**Finding the share of La replaced by Y at which LaIO (P4/nmm) reaches a wanted mean nearest-neighbour distance**

This search targets a mean nearest-neighbour distance of 2.640 Å (within 0.007 Å) for LaIO (P4/nmm), varying the share of La replaced by Y. All runs use vdW-DF-cx in SIESTA. Runs can be performed at 0, 25, 50, 75 and 100 %, but not at any intermediate setting.

A first run at 0 % gives 2.750 Å. Starting from an extreme setting, the first result came out too high. This leaves the settings on one side only, and the next run, with 50 %, yields 2.643 Å. That result meets the target of 2.640 Å within the tolerance, and we stop after two runs.